The question is: what pressure brings the mean nearest-neighbour distance of ZrWSi2 (Pmmm) to 2.6080 Å, to within 0.0020 Å? The calculations use PBEsol in SIESTA 5.4.2. For this question, the set of allowed settings is fixed: 0, 3, 6 and 9 GPa.

At 9 GPa, the first run gives 2.5990 Å.

At this point the result is too low. It is known that pressure usually brings the atoms closer together. Applying this, the next setting is 3 GPa, and the run gives 2.6183 Å.

A straight line through the last two runs reaches the target at about 6.2 GPa. The nearest available setting is 6 GPa, and it gives 2.6081 Å.

The result meets the target of 2.6080 Å within the tolerance. The search stops here.